Among 8 crystals with the antifluorite structure, a crystal with an elastic constant C12 of 130.28 GPa, within 4.00 GPa, was sought. Candidates were calculated one after another using WC in SIESTA. Values of mean nearest-neighbour distance for each candidate, taken from earlier calculations, were as follows.

| candidate | mean nearest-neighbour distance (Å) |
|---|---|
| Zn2Pb | 2.830 |
| Mg2Ge | 2.768 |
| Ti2Pt | 2.622 |
| Zn2Ge | 2.574 |
| Cu2Ru | 2.448 |
| Cu2Pt | 2.478 |
| Ga2Pt | 2.582 |
| Zn2Sn | 2.743 |

Candidates were picked using a trend seen in earlier results for crystals with the antifluorite structure, where those with a larger mean nearest-neighbour distance mostly showed a lower elastic constant C12. The search began with Zn2Pb, whose elastic constant C12 came out as 54.28 GPa. The result was below the target, so the next candidate had a smaller mean nearest-neighbour distance. This was Ti2Pt (2.622 Å), which gave 127.80 GPa. This crystal met the tolerance, and the search ended with it. In total, two runs were made.